This search runs through 8 niobium-doped crystals that contain nitrogen, one r2SCAN calculation in the unnamed plane-wave code at a time, until a change in volume per atom of 0.82 %, within 0.08 %, turns up.

The table below shows the distance to the site's neighbours of every candidate, taken from earlier calculations.

| candidate | crystal structure | defect | mean distance to neighbours (Å) |
|---|---|---|---|
| TiTaCN | R3m | Nb-doped, cell of 28 atoms | 2.22 |
| ZrHf3Mo2N6 | R3 | Nb-doped, cell of 48 atoms | 2.28 |
| HfTi5N6 | C2/m | Nb-doped, cell of 36 atoms | 2.20 |
| VWN2 | Pmm2 | Nb-doped, cell of 32 atoms | 2.16 |
| Zr3HfTiN5 | R3m | Nb-doped, cell of 40 atoms | 2.27 |
| Si3N4 | P6_3/m | Nb-doped, cell of 42 atoms | 1.97 |
| Hf2Ti3CN4 | R-3m | Nb-doped, cell of 40 atoms | 2.20 |
| MoN | P6_3/mmc | Nb-doped, −0.8% biaxial strain in the (0001) plane, cell of 32 atoms | 2.14 |

Earlier results for niobium-doped crystals that contain nitrogen show that those with a larger distance to the site's neighbours mostly have a smaller change in volume per atom. This trend guides the choice of candidates.

1. We begin with Nb-doped Zr3HfTiN5, which gives -0.41 %.
2. Since the value lies below the target, we choose Nb-doped MoN for its smaller distance to the site's neighbours, 2.14 Å. Its result is 0.22 %.
3. To raise the value, we try Nb-doped Si3N4, with a distance to the site's neighbours of 1.97 Å, which is smaller. It returns 2.48 %.

The search rule and the data collected over three runs agree on where to look: a distance to the site's neighbours between 1.97 Å and 2.14 Å. The list of untried candidates, however, holds nothing in that interval, and the search ends there. Of all the crystals tested, Nb-doped MoN comes closest, with 0.22 %.